Selection among films with (010) faces by electron affinity

Candidates are calculated one after another until one has an electron affinity of 2.731 eV, within 0.100 eV. The pool holds 11 films with (010) faces. The method is HSE06@PBE in GPAW. These calculations start from structures relaxed with r2SCAN. The following table shows the band gap for each candidate. The values come from earlier calculations.

| candidate | crystal structure | film | band gap (eV) |
|---|---|---|---|
| PbSO3(010) | P2_1/m | 10.8 Å | 4.165 |
| ZnSnAsP(010) | Cc | 4.1 Å | 1.644 |
| LaLuO3(010) | P2_1/m | 5.6 Å | 3.889 |
| GaIn2AsP2(010) | Imm2 | 6.1 Å | 1.090 |
| CsO(010) | Immm | 9.5 Å | 2.565 |
| Ba3P4(010) | Fdd2 | 13.8 Å | 1.042 |
| Cd3Te2Se(010) | Imm2 | 13.5 Å | 1.734 |
| Cd3SeS2(010) | Imm2 | 6.3 Å | 2.347 |
| BaCl2(010) | Pnma | 4.7 Å | 7.088 |
| YNbO4(010) | Imm2 | 6.6 Å | 5.568 |
| PbF2(010) | Pnma | 9.6 Å | 5.533 |

Earlier results for films with (010) faces show a trend. Those with a larger band gap mostly have a smaller electron affinity. This guides the choice of candidate.

1. The calculation for Cd3SeS2(010) comes first. Its electron affinity is 3.919 eV.
2. This is above the target. The next candidate should have a larger band gap. The choice is PbSO3(010) (4.165 eV), which gives 2.715 eV.

This crystal is the one that was looked for.